# Finding a chosen band gap among crystals that contain sulfur

The target is a band gap of 6.353 eV, within 0.100 eV. There are 12 crystals that contain sulfur to choose from. Candidates are calculated one by one, using PBEsol0 in PySCF 2.15.1. The structures came from an earlier relaxation. That relaxation used PBEsol.

No calculation is needed for the mean atomic mass. It is known for every candidate, as listed.

| candidate | mean atomic mass (u) |
|---|---|
| Zn4TeSe2S (P-42m) | 72.4 |
| AgAuS (Cmcm) | 112.3 |
| LiCSN (P6_3mc) | 16.3 |
| Cd3HgTe2SeS (P3m1) | 113.0 |
| KAuS (Cmcm) | 89.4 |
| Zn2SeS (P6_3mc) | 60.4 |
| Hg2SeS (P6_3mc) | 128.1 |
| AgCSN (P6_3mc) | 41.5 |
| Cd3HgTe2S2 (P3m1) | 107.1 |
| Cd2SeS (P6_3mc) | 84.0 |
| AuCSN (P6_3mc) | 63.8 |
| Zn2SeS (P3m1) | 60.4 |

Earlier results cover crystals that contain sulfur. In them, the band gap is mostly smaller where the mean atomic mass is higher. This helps decide which candidate to try.

1. The first candidate is Cd2SeS. Its band gap comes out at 2.048 eV.
2. This lies below the target. A lower mean atomic mass should help. LiCSN is taken next, with a mean atomic mass of 16.3 u. The result is 6.343 eV.

That is close enough to 6.353 eV. So this crystal is the answer. It took two runs.